### Strain along [11-20] under uniaxial stress required for a target density in SnPb2Te2Se (P-3m1)

Target: a density of 7.35 g/cm³ for SnPb2Te2Se (P-3m1), to within 0.01 g/cm³. Variable: strain along [11-20] under uniaxial stress. Calculations: SevenNet-0, SevenNet. Calculations are available only at -1.2, 0, +1.2 and +2.4 %.

Run 1: 0 %, result 7.32 g/cm³.

It is known that stretching a crystal usually lowers its density. As the value so far is too low, the search continued with -1.2 %. The result was 7.35 g/cm³. This satisfies the tolerance for the target value 7.35 g/cm³, and the search ends after two runs.